# The minimum direct gap across crystals of space group P3m1 that contain nitrogen and the crystal closest to a target

Out of 9 crystals of space group P3m1 that contain nitrogen, we want the one with a minimum direct gap of 0.41 eV, within 0.10 eV. Candidates are calculated in turn with SCAN, using GPAW. Structure relaxation was done first, with PBE, and the values here build on those structures. We already have the mean atomic mass of each candidate, shown below.

| candidate | mean atomic mass (u) |
|---|---|
| Al2GaN3 | 27.62 |
| AlGaInN3 | 42.26 |
| MgGeN2 | 31.24 |
| AlGaIn2N4 | 47.80 |
| Al3InB2N6 | 25.12 |
| GaInN2 | 53.14 |
| ScInN2 | 46.95 |
| MgSiN2 | 20.10 |
| YAl3B2N6 | 22.96 |

In earlier results for crystals of space group P3m1 that contain nitrogen, the minimum direct gap was mostly smaller where the mean atomic mass was higher. This tells us which candidate to try next. We start with ScInN2: 1.64 eV. Too high. We move to a higher mean atomic mass and take GaInN2, with 53.14 u, which gives 0.49 eV. The search stops with this crystal, since it is the one we were looking for.